One candidate at a time, PBEsol calculations in VASP give the minimum direct gap of 15 crystals that contain germanium, with the aim of reaching 1.742 eV within 0.100 eV.

For every candidate, the mean atomic mass is known in advance. The values are as follows.

| candidate | structure | mean atomic mass (u) |
|---|---|---|
| ZrSiGe2O8 | C2 | 33 |
| CaCu2GeSe4 | I-42m | 69 |
| ZrZn2GeO6 | R3 | 39 |
| Si5Ge7 | Pm | 54 |
| Hf2NiPtGe2 | P-4m2 | 126 |
| CdGeN2 | I-42d | 53 |
| MgCu2GeSe4 | I-4 | 67 |
| CeGeO4 | I4_1/a | 46 |
| MgGe2SeS2 | I4/mmm | 52 |
| HgGeH2O4 | Pmc2_1 | 42 |
| GeSn3O8 | P2 | 46 |
| Zr2SiGeO8 | Pmm2 | 34 |
| Tl2Ge2Br3Cl3 | P-4m2 | 90 |
| Si2Ge3SnN8 | C2 | 36 |
| Si3Ge11 | R3m | 63 |

Since earlier results for crystals that contain germanium show that those with a higher mean atomic mass mostly have a smaller minimum direct gap, the mean atomic mass of each candidate offered a guide to where its minimum direct gap would lie.

For the first candidate, GeSn3O8, the calculated minimum direct gap is 1.271 eV. With the value too low, a candidate with a lower mean atomic mass follows. Zr2SiGeO8, whose mean atomic mass is 34 u, gives 1.691 eV. This is the crystal sought, since its result meets the target of 1.742 eV.